Search for the pressure that brings the lattice parameter a of KCuH2O2 (C2) to 6.89 Å, within 0.03 Å, using PBEsol calculations in Quantum ESPRESSO. Possible settings for the runs: 0, 2.5, 5 and 10 GPa only.

First run at 2.5 GPa: 7.02 Å. 5 GPa next, because the value is too high and pressure usually shortens the lattice parameters. Result: 6.89 Å. This is close enough to 6.89 Å, so the search ends here, after two runs.